The task was to find a crystal with a minimum direct gap of 1.6 eV, within 0.1 eV, among 8 crystals of space group R3m. Calculations used PBE0@PBE in GPAW, one crystal after another. The crystal structures had been relaxed with r2SCAN+D3(BJ) before these calculations.

The mean atomic mass did not need calculating. It was known for all candidates, as follows.

| candidate | mean atomic mass (u) |
|---|---|
| CdSnS2 | 73.8 |
| In2TeSe | 109.1 |
| Ga2SeS | 62.6 |
| GaInSe2 | 85.6 |
| InSbTe2Se | 114.2 |
| GaInSeS | 73.9 |
| W3MoS8 | 75.3 |
| GaSe | 74.3 |

Earlier results for crystals of space group R3m showed a pattern. Those with a higher mean atomic mass mostly had a smaller minimum direct gap. This guided the choice.

A first calculation on In2TeSe gave a minimum direct gap of 1.0 eV. Below the target. A crystal with a lower mean atomic mass was needed. We took W3MoS8 (75.3 u), which gave 2.9 eV. Above the target. A crystal with a higher mean atomic mass was needed. We took GaInSe2 (85.6 u), which gave 1.6 eV. That was within the tolerance, so this crystal was the one sought. No more crystals were tried.